## Tuning the volume per atom of Co2PI (P-6m2) by pressure

For Co2PI (P-6m2), we want the pressure at which its volume per atom equals 15.05 Å³ within 0.10 Å³. Runs with PBE in SIESTA 5.4.2 settle this. Only the settings 0, 5, 10 and 15 GPa were available for the calculations.

Starting with 0 GPa, we get 16.00 Å³. The value so far is too high. Since pressure lowers the volume per atom, the next setting should lie on the side that corrects this, so we try 5 GPa, which gives 15.37 Å³. We are closer, but not there yet, so we continue in the same direction to 10 GPa, which gives 14.85 Å³. Neither 5 GPa nor 10 GPa brings the result within the tolerance, although the target of 15.05 Å³ lies between the two, and no setting sits between them. The best we can do is 10 GPa, which gives 14.85 Å³. Drawing a straight line between the two results, the target would be reached at about 8.1 GPa.

The table below lists all the runs described above, in the order in which they were made.

| pressure (GPa) | volume per atom (Å³) |
|---|---|
| 0 | 16.00 |
| 5 | 15.37 |
| 10 | 14.85 |